## How the strain along [0001] under uniaxial stress was adjusted to set the volume per atom of WMoTe2S2 (P-6m2)

In this example we wanted to know at which strain along [0001] under uniaxial stress the volume per atom of WMoTe2S2 (P-6m2) reached 20.49 Å³, within 0.02 Å³. We answered this with PBE+D3(BJ) calculations in GPAW. We restricted ourselves to -1, -0.5, 0, +0.5 and +1 %, because no calculations could be carried out at any other setting.

The first run, at −1 %, gave 20.15 Å³. We were too low at this stage. Since stretching a crystal usually gives it more volume, we moved to −0.5 %, on the side that should correct this. That run gave 20.23 Å³.

The last two runs defined a straight line, which met the target at about +1.12 %. We chose +1 % as the nearest setting, and it gave 20.50 Å³. That was close enough, and the search ended here.